**Finding the pressure that gives YB2 (P6/mmm) the wanted Fermi velocity**

For YB2 (P6/mmm), we search for the pressure that gives a Fermi velocity of 5.92 ×10⁵ m/s, with a tolerance of 0.01 ×10⁵ m/s. The calculations use PBEsol in the unnamed code. The settings we are able to run are 0, 3, 6 and 12 GPa, and no others.

Starting at 0 GPa, we obtain 6.01 ×10⁵ m/s. The first run, at the outermost setting, gave a value that is too high. With that, the search can only move in one direction. Next comes 6 GPa, with a result of 5.93 ×10⁵ m/s. This value is close enough to the target, and we stop after two runs.